The aim is to find the pressure at which the band gap of NaZnCO3F (P-6m2) reaches 2.144 eV, within 0.020 eV. Calculations with PBE in SIESTA 5.4.2 are used. Runs can be made at 0, 2, 4 and 6 GPa and at no other settings.

A first run at 0 GPa gives 2.011 eV. With the value of the first run too low at the extreme setting, the search can proceed in one direction only. It continues with 4 GPa, giving 2.264 eV. A straight line through the last two runs reaches the target at about 2.1 GPa. The nearest available setting, 2 GPa, gives 2.150 eV. With the target of 2.144 eV met within tolerance, no further run is needed. The search took three runs.